Among 10 crystals of space group R3m, one with a maximum zone-centre phonon frequency without LO shift of 891.82 cm⁻¹, within 30.00 cm⁻¹, is sought. Calculations with PET-OMAD-S+D3(BJ) in UPET 0.3.1 are run one candidate at a time. The table below gives the mean atomic mass of each candidate, which is already known.

```
candidate    mean atomic mass (u)
Al4In3As4P3                  60.4
As2Te2S                      87.4
Ga3AlAs4                     67.0
Si4SnC5                      29.1
TiSi3C4                      22.5
Al2AsP                       40.0
ZnSiN2                       30.4
Al2Ga3As2P3                  50.6
Sb2TeSeS                     96.4
InAs3Se3S3                   67.3
```

For crystals of space group R3m, earlier results link the mean atomic mass and the maximum zone-centre phonon frequency without LO shift. A higher mean atomic mass mostly means a lower maximum zone-centre phonon frequency without LO shift. The choice of candidates follows this rule.

We start with InAs3Se3S3, which gives 300.86 cm⁻¹.

The result is below the target. The next choice is TiSi3C4, with a lower mean atomic mass of 22.5 u. It gives 874.77 cm⁻¹.

This crystal is the one we looked for. The search ends here.